# A search over the biaxial strain in the (110) plane for a target strain normal to the plane of AuPd3 (Cu3Au type)

Calculations with PBE in VASP 6.6.1 are used to find a biaxial strain in the (110) plane for AuPd3 (Cu3Au type). At that setting, the strain normal to the plane should equal 1.048 % within 0.200 %. The choice of setting is limited. A run can be made at -2, -1, +1 and +2 % only.

The first setting is +2 %. It gives -1.786 %. So far the result is too low. It is known that a crystal that is stretched in a plane usually gets thinner across it. The search therefore moves to +1 %. The value there is -0.962 %. A linear estimate from the last two results points to about -1.4 %. We take the closest setting, -1 %, and obtain 1.130 %. This lies within the tolerance of the target, so the search ends.